**Searching crystals of space group P3m1 for a chosen volume per atom**

The search covers 12 crystals of space group P3m1. Its aim is a volume per atom of 13.04 Å³, within 0.60 Å³. Each step is one calculation with PET-OMat-S in UPET 0.3.1. The mean atomic mass of each candidate is already known. The table lists it.

```
candidate   mean atomic mass (u)
In3Bi2P                    132.2
Ti2NbCN2                    38.1
NaLiTaO2                    48.6
Al3CoAu                     67.4
AlGa2SbP2                   58.4
Ge3Pb2C3                    83.5
Ti3Cu5Mo2                   65.3
ZrHf2CN2                    81.4
CoNi2W2Si4                  72.9
NiRhRu                      87.6
Si5Ge5Pb2                   76.5
In2BSb2P                    85.8
```

The choice of candidate follows a rule for crystals of space group P3m1. In earlier results, a higher mean atomic mass mostly came with a larger volume per atom.

First, In3Bi2P is calculated. It gives 35.43 Å³. The target is lower. Hence Ti3Cu5Mo2 is tried, whose mean atomic mass is lower at 65.3 u. Its value is 14.35 Å³. If the last two results are joined by a straight line, the target corresponds to a mean atomic mass of roughly 61.1 u. Among those not yet calculated, AlGa2SbP2 (58.4 u) is nearest, and the result is 23.65 Å³. The step to AlGa2SbP2 went the wrong way. The rule of thumb does not always hold. The mean atomic mass is one factor among others. Being above the target, this points to a crystal with a lower mean atomic mass, and Ti2NbCN2, at 38.1 u, yields 10.29 Å³. The linear estimate from the last two results is a mean atomic mass of roughly 42.3 u. NaLiTaO2, with 48.6 u, is the closest of those left, and its result is 12.77 Å³. With this result the search is complete after five runs. This crystal is the answer.